# Selecting crystals of space group I-4m2 by mean nearest-neighbour distance

Goal: find, among 13 crystals of space group I-4m2, a crystal whose mean nearest-neighbour distance is within 0.0600 Å of 2.7410 Å. The mean nearest-neighbour distance of each candidate is calculated separately with PBE in VASP 6.6.1.

The following table gives the known mean atomic mass of every candidate.

```
candidate   mean atomic mass (u)
SiGe4                       63.7
SrCaHgSn                   111.7
LuTaSi2O8                   45.0
CoO                         37.5
Ga2InAsN2                   59.5
MgScSe2I                    70.8
ZrSi2Ge3                    60.9
ScGaGeTe4                   99.7
PbSb                       164.5
HfNbO4                      55.9
Sc2SnTe2S2                  75.4
NbInO4                      45.3
LuNbSi2O8                   37.7
```

Within crystals of space group I-4m2, earlier results link a higher mean atomic mass to a larger mean nearest-neighbour distance in most cases. Candidates are chosen with this in mind. For SrCaHgSn, the first candidate, the mean nearest-neighbour distance comes out at 3.4251 Å. The result exceeds the target. Moving to a lower mean atomic mass, we take SiGe4 (63.7 u), which gives 2.4594 Å. A straight line through the last two results puts the target at a mean atomic mass of about 77.7 u. Of the remaining crystals, Sc2SnTe2S2 comes nearest (75.4 u) and gives 2.7104 Å. This is the crystal the search was looking for.